Finding the biaxial strain in the (0001) plane that gives SiC (wurtzite) a chosen volume per atom

The question is at which biaxial strain in the (0001) plane the volume per atom of SiC (wurtzite) reaches 10.658 Å³, within 0.040 Å³. Calculations with PBE in Quantum ESPRESSO answer it. The permitted settings are -2, -1, 0, +1 and +2 %. Runs at other settings are not possible.

Run one is at 0 %. It gives 10.490 Å³. The value so far is too low. It is known that stretching a crystal usually gives it more volume. The next setting is chosen on the side this points to. That setting is +1 %. It gives 10.681 Å³. This value counts as a match for the target of 10.658 Å³. The search ends here.